Finding the biaxial strain in the (0001) plane that gives TiNbAlC (P-6m2) a set mean nearest-neighbour distance

Quantum ESPRESSO 7.5 calculations with PBEsol guide the search. The target is a mean nearest-neighbour distance of 2.2947 Å for TiNbAlC (P-6m2), within 0.0007 Å. We vary the biaxial strain in the (0001) plane. Our data set gives results at -1, -0.5, 0, +0.5 and +1 % only.

The search starts at 0 %, with a result of 2.3023 Å. Here stretching a crystal usually moves its atoms apart. Our result is too high, so -0.5 % is the sensible next step. It yields 2.2986 Å.

The linear estimate from the last two runs is about -1.03 %. The nearest setting we can use is -1 %. The result is 2.2949 Å. That is close enough to 2.2947 Å, and we stop here after three runs.